Calculations with SevenNet-l3i5 in SevenNet were used to find the strain along [010] under uniaxial stress giving GeSnO4 (Cmmm) a density of 6.407 g/cm³, within 0.020 g/cm³. Only the settings -3, -1.5, 0, +1.5 and +3 % were available for the runs.

The search began at +1.5 %, which gave 6.256 g/cm³. The next setting, −1.5 %, was chosen on the side indicated by the fact that stretching a crystal usually lowers its density, as the value so far was too low. It gave 6.412 g/cm³.

With this the target was reached within the tolerance. The search took two runs in total. The runs, interpolated, placed an exact 6.407 g/cm³ near −1.40 %.